**Search over biaxial strain in the (11-20) plane for a target volume per atom in TaCo6W (P-6m2)**

For TaCo6W (P-6m2), runs with PBEsol in Quantum ESPRESSO search for the biaxial strain in the (11-20) plane that brings the volume per atom to 11.292 Å³, within 0.020 Å³. Sampling is restricted to -3.6, -2.4, -1.2 and 0 %, with nothing in between.

First run: -1.2 %, giving 11.125 Å³.

Next is 0 %, chosen because stretching a crystal usually gives it more volume and the value so far is too low. It gives 11.285 Å³. This falls within the tolerance, so the search for 11.292 Å³ ends with two runs.